### Screening crystals that contain sulfur for a prescribed band gap

The aim is to find, among 9 crystals that contain sulfur, a crystal whose band gap is 0.80 eV within 0.08 eV. Each candidate is calculated in turn with PBE+D4 in VASP 6.6.1.

Earlier calculations provide the volume per atom for every candidate. The following table collects these values.

| candidate | volume per atom (Å³) |
|---|---|
| MoS2 (R3m) | 17.4 |
| CaS (rock salt) | 22.7 |
| Na2S (antifluorite) | 23.1 |
| MgS (rock salt) | 17.2 |
| SnS (Pnma) | 23.8 |
| ZrS2 (CdI2 type) | 22.3 |
| PbS (P1) | 26.2 |
| GeS (Pnma) | 20.0 |
| BeS (zinc blende) | 14.1 |

Earlier results for crystals that contain sulfur show that those with a larger volume per atom mostly have a smaller band gap. This guides the choice among the candidates.

1. Candidate 1 is CaS. Its band gap is 2.32 eV.
2. Since the value is too high, PbS is taken next for its larger volume per atom of 26.2 Å³. The result is 0.24 eV.
3. The value lies below the target. The next choice is SnS, with a smaller volume per atom of 23.8 Å³. It gives 0.86 eV.

This value is within the tolerance. The search ends with this crystal, after three runs.